### Setting the biaxial strain in the (001) plane to hit a target density for ZrNiSi2 (Pmn2_1)

The density of ZrNiSi2 (Pmn2_1) should come to 5.977 g/cm³, within 0.009 g/cm³. I searched for the biaxial strain in the (001) plane that does this, using PBE in VASP. Keep in mind that the settings are limited to -1.6, -0.8, 0, +0.8 and +1.6 %.

The first run, at 0 %, gave 5.905 g/cm³. The value so far is too low. We know that stretching a crystal usually lowers its density. So I tried -1.6 % next. It gives 6.003 g/cm³. A linear estimate from the last two runs puts the target near -1.18 %. I used -0.8 %, the closest setting available. The result was 5.958 g/cm³. Between -1.6 % and -0.8 % there is no other setting. The target of 5.977 g/cm³ is between their results, yet neither is within the tolerance. So I stop here. The closest is -0.8 %, at 5.958 g/cm³. Interpolating gives about -1.14 %.

The table below lists every run in order.

\begin{tabular}{lr}
\hline
strain (\%) & density (g/cm³) \\
\hline
0 & 5.905 \\
-1.6 & 6.003 \\
-0.8 & 5.958 \\
\hline
\end{tabular}